## Finding the pressure at which Li5BrCl4 (Immm) reaches a given change in volume per atom

At what pressure does the change in volume per atom of Li5BrCl4 (Immm) reach -11.1 %, within 0.6 %? To be settled by PBEsol calculations in VASP. We are restricted to 2.5, 5, 7.5 and 10 GPa. Any other setting cannot be run.

Run 1, at 7.5 GPa, gives -14.6 %. Result below target, direction not yet known. A further run at 10 GPa gives -17.6 %. The last two runs, joined by a straight line, meet the target at roughly 4.6 GPa. Using 5 GPa, the nearest available, gives -10.9 %. This is close enough to -11.1 %, so the search ends here, after three runs.